Which of 8 crystals of space group P-4m2 has a minimum direct gap of 1.73 eV, within 0.04 eV? We calculate the minimum direct gap one candidate at a time with r2SCAN+rVV10 in VASP 6.6.1. The geometries used here come from earlier relaxations with r2SCAN. The table below gives the known mean atomic mass of every candidate.

| candidate | mean atomic mass (u) |
|---|---|
| Zr2NiPtGe2 | 96.9 |
| Ti2NiPtGe2 | 82.5 |
| Al3InP4 | 40.0 |
| Cd2TeSe | 107.8 |
| ZnCdSe2 | 83.9 |
| Al2CO | 20.5 |
| Ga3InP4 | 56.0 |
| Hf2NiPtGe2 | 126.0 |

For crystals of space group P-4m2, earlier results suggest that the minimum direct gap is mostly smaller where the mean atomic mass is higher, and the search follows this trend.

1. The first result, for ZnCdSe2, is 1.24 eV.
2. The result is below the target. Next is Ga3InP4, with a lower mean atomic mass of 56.0 u, giving 1.75 eV.

That matches the target of 1.73 eV, so this is the crystal sought.